To find the strain along [1-100] under uniaxial stress at which ZrSnSeS3 (P3m1) has a uniaxial stress of 1.60 GPa (within 0.20 GPa), I ran a series of PBE+D3(BJ) calculations with VASP. Only -1.5, -0.75, +0.75 and +1.5 % are available as settings for the runs.

At +0.75 %, the first result is 0.86 GPa. The value so far is too low, and since more stretching needs more tensile stress, the next setting to try is +1.5 %, which gives 1.70 GPa.

The result is within the tolerance, which ends the search after two runs. An interpolation between the calculated points places exactly 1.60 GPa at about +1.411 %.